Target: a maximum instantaneous d-shell moment of 1.331 μB, within 0.040 μB. Candidates: 13 crystals that contain nickel. Method: PBEsol+DMFT in w2dynamics, one crystal per run. Keep in mind that the geometries come from an earlier relaxation with r2SCAN. DMFT describes the paramagnet at 600 K. Previous calculations provide the maximum lasting d-shell moment for every candidate:

```
candidate,max. lasting moment of a d shell (μB)
In3NiCu (P3m1),0.000
Mg2ZnNiO4 (Pm),1.904
Ni3PtSi8 (Pm-3m),0.000
Al2NiCu (Heusler),0.000
SrNi3O4 (P4/mmm),1.835
TaAl3Ni2 (P4/mmm),0.030
Ni3Pt (Cu3Au type),0.327
Al2CoNi5 (I4/mmm),0.876
Co2Ni5Pt (I4/mmm),1.429
CaNi2Ge2 (I4/mmm),0.071
Fe7Ni (Fm-3m),1.785
Mg4ZnNi3O8 (P-6m2),1.895
In4NiPd (P4/mmm),0.040
```

We rely on a trend seen earlier for crystals that contain nickel: where the maximum lasting d-shell moment is larger, the maximum instantaneous d-shell moment is mostly larger as well. This helps decide which candidate comes next. Run 1: Co2Ni5Pt, giving 1.814 μB. Since the value is too high, the next choice is Al2CoNi5, whose maximum lasting d-shell moment of 0.876 μB is smaller. It yields 1.555 μB. The last two results, joined by a straight line, indicate a maximum lasting d-shell moment of about 0.398 μB. The next candidate is therefore Ni3Pt, whose maximum lasting d-shell moment of 0.327 μB is closest, and the calculation gives 1.056 μB. After three runs, the search stops here without a match. To meet the target of 1.331 μB, the maximum lasting d-shell moment would need to lie between 0.327 μB and 0.876 μB, and no untried candidate has a value in that window. The nearest we came was Al2CoNi5, with 1.555 μB.